To find a crystal with a formation energy of -3.74 eV/atom, within 0.09 eV/atom, among 11 crystals of space group Pmm2 that contain oxygen, we calculate the formation energy of the candidates one by one, with r2SCAN+D3(BJ) in the unnamed plane-wave code.

Each candidate's mean atomic mass is known in advance. Here they are.

| candidate | mean atomic mass (u) |
|---|---|
| MgSn3O4 | 55.6 |
| MgSn5O6 | 59.5 |
| Ta3SbO10 | 58.9 |
| MgSnO2 | 43.8 |
| CdSn5O6 | 66.8 |
| Hf3TiO8 | 59.3 |
| CdSn3O4 | 66.6 |
| CuSn3O4 | 60.5 |
| Zr3HfO8 | 48.3 |
| ZnSn3O4 | 60.7 |
| BaSrHfTiO6 | 54.7 |

Earlier results for crystals of space group Pmm2 that contain oxygen show that those with a higher mean atomic mass mostly have a higher formation energy, and this guides the choice.

For Ta3SbO10, the first candidate, the formation energy is -2.65 eV/atom. The result exceeds the target. Next comes BaSrHfTiO6, with a lower mean atomic mass of 54.7 u, and it gives -3.57 eV/atom. Too high. The next candidate, Zr3HfO8, has a lower mean atomic mass of 48.3 u and gives -3.73 eV/atom. This is the crystal we were looking for, and the search ends here.